For NiAg2Sn (P4/nmm), we look for the biaxial strain in the (110) plane that brings the volume per atom to 17.03 Å³, to within 0.02 Å³, using PET-MAD-S 1.6 calculations in UPET 0.3.1. The available settings are limited to 0, +1, +2 and +3 %.

Run one is at 0 % and comes out at 16.63 Å³. The value so far is too low. Since stretching a crystal usually gives it more volume, the next run uses +2 %, which gives 16.87 Å³. The last two runs, joined by a straight line, suggest about +3.3 %. At +3 %, the nearest setting on offer, the result is 17.02 Å³. Close enough to 17.03 Å³, so no further runs are needed.